To find which of 9 point defects in crystals that contain silicon has a change in volume per atom of 3.615 %, within 0.200 %, we run PBE+D3(BJ) calculations in GPAW on one candidate at a time. Here is the distance to the site's neighbours of each candidate, as found in earlier calculations.

```
candidate  crystal structure                                                                defect  mean distance to neighbours (Å)
SiPBr                   Ima2                                            Te-doped, cell of 30 atoms                             2.58
SiO2                P4_2/mnm                                             F-doped, cell of 24 atoms                             1.98
SiPbAs2                  R3m  In-doped, −1.5% biaxial strain in the (0001) plane, cell of 28 atoms                             2.68
SiSeS                   P3m1                                            Al-doped, cell of 27 atoms                             2.46
CrSiTe3                  R-3                                            Al-doped, cell of 30 atoms                             2.55
SiGe5N8                   Pm                                                                20% Al                             1.86
Si6GeC5                 Pmm2                                                                 20% B                             2.02
HfSiTe                P4/nmm                                            Se-doped, cell of 24 atoms                             2.74
SiSe2                   Ibam                                                               8.33% B                             2.08
```

Earlier results show a rule for point defects in crystals that contain silicon: if the distance to the site's neighbours is larger, the change in volume per atom is mostly smaller. The choice follows this rule. The calculation for Al-doped CrSiTe3, the first candidate, gives -1.794 %. The result is below the target, so we move to a smaller distance to the site's neighbours. The crystal F-doped SiO2, at 1.98 Å, gives 4.572 %. Fitting a straight line to the last two points suggests a distance to the site's neighbours of about 2.07 Å. The candidate closest to that is SiSe2 with 8.33% B (2.08 Å): -1.593 %. The last two results give a linear estimate of about 2.00 Å for the distance to the site's neighbours. Of the remaining crystals, Si6GeC5 with 20% B, at 2.02 Å, is nearest, and it gives 3.709 %. This is the crystal we were looking for.